Pressure required for a target volume per atom in LaH2 (fluorite)

The aim is to find the pressure at which the volume per atom of LaH2 (fluorite) reaches 14.323 Å³, within 0.080 Å³. This is determined from LDA calculations in VASP 6.6.1. Only the following settings can be computed: 0, 2.5, 5 and 10 GPa.

The initial run is at 5 GPa. It gives 13.433 Å³. The last result is too low. Given that pressure lowers the volume per atom, the search moves to 2.5 GPa. This setting yields 13.844 Å³. A linear estimate based on the last two runs gives roughly -0.4 GPa. The next run uses 0 GPa, nearest to that, and yields 14.316 Å³. The value falls inside the tolerance, which ends the search.